# Screening of crystals with the Heusler structure for a target Debye temperature

This section searches 11 crystals with the Heusler structure for one with a Debye temperature of 571 K to within 10 K, calculating the Debye temperature of each candidate in turn with PBE in the unnamed plane-wave code.

The mean nearest-neighbour distance of each candidate, known from earlier calculations, is listed below.

| candidate | mean nearest-neighbour distance (Å) |
|---|---|
| MnCo2Si | 2.437 |
| Li2TiAl | 2.683 |
| Hf2TiMo | 2.920 |
| NbWMo2 | 2.769 |
| Al2FeCo | 2.476 |
| Al2CoPt | 2.587 |
| TiNbMo2 | 2.769 |
| Al2RhRu | 2.597 |
| VCo2Si | 2.456 |
| TiMnCo2 | 2.530 |
| TiAl2Pt | 2.703 |

Trend for crystals with the Heusler structure from earlier results: larger mean nearest-neighbour distance, mostly lower Debye temperature. The search follows this trend.

TiNbMo2 is taken first. Result: 293 K. Too low. Moving to a smaller mean nearest-neighbour distance, MnCo2Si (2.437 Å) is calculated next and gives 569 K. This crystal satisfies the tolerance for the target value 571 K, which ends the search after two runs.